Calculations with PBEsol in SIESTA are used to identify, among 11 crystals that contain magnesium, a crystal with a formation energy of −0.5771 eV/atom, within 0.1000 eV/atom. Candidates are taken one at a time.

Values of mean nearest-neighbour distance from earlier calculations are available for all candidates and are given below.

```
candidate	structure	mean nearest-neighbour distance (Å)
Mg3Pt3SnSb	Pmm2	2.755
MgZn2CdSe4	Pm	2.483
MgSiAs2	R-3m	2.612
MgZnSiO4	Imma	1.791
Li4Mg4BiAs3	P-43m	2.725
MgMoO3	Cmcm	2.042
Mg2SeS	I-42d	2.501
Mg5CdO6	P4/mmm	2.105
Mg2CdWO6	Imm2	1.935
Mg2Ge3	C2/m	2.872
BaMg2Al2	Cm	2.919
```

Previous results for crystals that contain magnesium show mean nearest-neighbour distance and formation energy rising together in most cases, those with a larger mean nearest-neighbour distance having a higher formation energy. This was used to direct the search.

For the first candidate, MgMoO3, the formation energy comes out as −2.2046 eV/atom. To raise the result, a candidate with a larger mean nearest-neighbour distance is selected: Li4Mg4BiAs3 (2.725 Å), giving −0.6347 eV/atom. This crystal is therefore the one sought.